**Setting the band gap of Ge2SiN4 (P2_1/m) by adjusting the biaxial strain in the (001) plane**

Using LDA as run in Quantum ESPRESSO, calculations are performed for Ge2SiN4 (P2_1/m) at several values of the biaxial strain in the (001) plane until its band gap lies within 0.01 eV of 2.92 eV. Before these calculations, the structures were relaxed with a different method, r2SCAN. It should be kept in mind that the runs are restricted to the settings 0, +0.5, +1 and +1.5 %.

As a starting point, a run at +1 % yields 2.78 eV. This falls short of the target. To learn which way the setting has to go, a second run is made at +0.5 %, giving 2.86 eV. Drawing a straight line through the last two runs places the target near +0.12 %. The closest setting that can be used is 0 %, and there the result is 2.92 eV. This result lies close enough to the target, so no further runs are needed.

The table below lists all of the runs described above, in the order in which they were carried out.

```
strain (%)	band gap (eV)
1	2.78
0.5	2.86
0	2.92
```